Co2GeSeS2 (P2_1): setting the mean nearest-neighbour distance by biaxial strain in the (010) plane

For Co2GeSeS2 (P2_1), runs with PBEsol in GPAW 26.7.0 search for the biaxial strain in the (010) plane that brings the mean nearest-neighbour distance to 2.260 Å, within 0.003 Å. Runs are possible only at -2.4, -1.2, 0, +1.2 and +2.4 %.

At 0 %, the first run gives 2.243 Å.

The value so far is too low. Since stretching a crystal usually moves its atoms apart, the next run moves to +2.4 %, which gives 2.272 Å.

A straight line through the last two runs reaches the target at about +1.4 %. The nearest available setting, +1.2 %, gives 2.260 Å.

After three runs, +1.2 % gives 2.260 Å, which meets the target of 2.260 Å.